The aim is to identify, among 12 sheets that contain sulfur, one with an electron affinity of 5.3 eV within 0.1 eV. The candidates are calculated one after the other with MS2 in GPAW. Relaxation of the crystal structures had been carried out with PBE+D3(BJ) before the present calculations were made.

The table below lists the band gap of the candidates, as obtained in earlier calculations.

| candidate | form | band gap (eV) |
|---|---|---|
| GaInSeS | 3 layers | 1.28 |
| Sb2S3 | 2 layers | 0.56 |
| GaSBr | single layer | 1.79 |
| PtS2 | parallel, S over S | 1.63 |
| InS | parallel, S over S | 1.88 |
| GaS | single layer | 2.74 |
| WS2 | single layer | 1.97 |
| MoS2 | turned 180°, S over S | 1.56 |
| HfSeS | 4 layers | 0.62 |
| SnS2 | parallel, S over a deeper S | 1.92 |
| WMoS4 | single layer | 1.81 |
| HfS2 | 3 layers | 1.35 |

In earlier results for sheets that contain sulfur, the electron affinity mostly falls as the band gap rises, a larger band gap going with a smaller electron affinity. This trend guides the selection. A value of 4.6 eV results for PtS2, the first candidate. The value is too low. The next candidate is therefore HfSeS, whose band gap is smaller, at 0.62 eV, and for which 5.3 eV is obtained. Since this value lies within the tolerance, the crystal is identified as the one that was sought, two runs having been made in all.